### Selection of films that contain aluminium by band gap

Among 10 films that contain aluminium, a crystal with a band gap of 0.232 eV within 0.040 eV is sought. The band gap is obtained for one candidate after another from PBE calculations in GPAW 26.7.0.

Values of the mean nearest-neighbour distance from earlier calculations are available for all candidates and are tabulated below.

| candidate | crystal structure | film | mean nearest-neighbour distance (Å) |
|---|---|---|---|
| Al2AsP(010) | Cm | 17.9 Å | 2.397 |
| AlIn2SbAs2(11-20) | P3m1 | 6.6 Å | 2.604 |
| AlGa2SbAs2(100) | Imm2 | 4.2 Å | 2.476 |
| BaAl4(100) | I4/mmm | 9.1 Å | 2.862 |
| Al2B3As5(100) | C2 | 12.4 Å | 2.184 |
| GaAlAs2(11-20) | R3m | 10.1 Å | 2.472 |
| Al3Ru2(001) | I4/mmm | 14.4 Å | 2.543 |
| AlB2N3(100) | Imm2 | 4.1 Å | 1.554 |
| AlNi(110) | CsCl type | 12.3 Å | 2.476 |
| AlBAs2(110) | C2/m | 3.5 Å | 2.017 |

Earlier results for films that contain aluminium show that those with a larger mean nearest-neighbour distance mostly have a smaller band gap. This guides the choice of the next candidate.

Starting with Al2AsP(010), the calculation yields a band gap of 1.071 eV.

To lower the result, the next crystal has a larger mean nearest-neighbour distance: BaAl4(100), at 2.862 Å. Its calculation gives 0.000 eV.

To raise the result, the next crystal has a smaller mean nearest-neighbour distance: AlIn2SbAs2(11-20), at 2.604 Å. Its calculation gives 0.515 eV.

The search is closed without a match. Based on the results obtained and the rule used to guide the search, the desired crystal should have a mean nearest-neighbour distance between 2.604 Å and 2.862 Å, but none of the remaining candidates falls in that range. The closest result was that of BaAl4(100), at 0.000 eV.